# The electron affinity of films that contain tellurium: looking for a match

The task is to find, among 11 films that contain tellurium, one whose electron affinity equals 3.63 eV to within 0.03 eV. Candidates are calculated one after another with PW91, using VASP 6.6.1. All structures entered the calculations already relaxed, the relaxation having been done with PBEsol.

The following table gives the band gap for every candidate, taken from earlier calculations.

\begin{tabular}{lrrr}
\hline
candidate & crystal structure & film & band gap (eV) \\
\hline
Hg3Te2Se(11-20) & P3m1 & 9.0 Å & 0.59 \\
CdHgTeS(11-20) & P3m1 & 4.4 Å & 1.97 \\
ZnCdTe2(110) & I-42d & 6.7 Å & 1.64 \\
Pb3TeSeS(11-20) & P3m1 & 4.3 Å & 1.52 \\
Zn2HgTe2Se(11-20) & P3m1 & 8.6 Å & 1.29 \\
MgZnTe2(11-20) & R3m & 4.4 Å & 2.62 \\
Ge2Sb2Te5(010) & Cm & 12.0 Å & 0.42 \\
ZnTe(110) & zinc blende & 10.7 Å & 1.77 \\
Sn2TeS(11-20) & R-3m & 4.3 Å & 1.14 \\
Ge2SnTe2Se(010) & Cm & 4.2 Å & 0.50 \\
SnPb4TeSe4(11-20) & R3m & 4.3 Å & 1.28 \\
\hline
\end{tabular}

The choice of candidates is guided by a trend seen in earlier results for films that contain tellurium, in which a larger band gap is mostly accompanied by a smaller electron affinity. The first calculation, for Ge2Sb2Te5(010), yields 4.12 eV. With the value above the target, SnPb4TeSe4(11-20) is chosen for its larger band gap of 1.28 eV. Its result is 3.37 eV. The target should lie near a band gap of 0.98 eV, by a straight line through the last two results. Sn2TeS(11-20) has 1.14 eV, the nearest value left. The calculation gives 3.66 eV. The result identifies this crystal as the one sought, which concludes the search.